# Finding the biaxial strain in the (100) plane that gives HfPtSi2 (Pmn2_1) a target strain normal to the plane

I look for the biaxial strain in the (100) plane at which the strain normal to the plane of HfPtSi2 (Pmn2_1) comes to -1.371 %, within 0.300 %, using PET-OMat-S in UPET. Only the settings -3, -1.5, +1.5 and +3 % can be calculated here.

My first run is at +3 % and yields -2.888 %.

The last result was too low. Since a crystal that is stretched in a plane usually gets thinner across it, the target lies toward +1.5 %, and that run gave -1.458 %. This result is within the tolerance, which ends the search after two runs.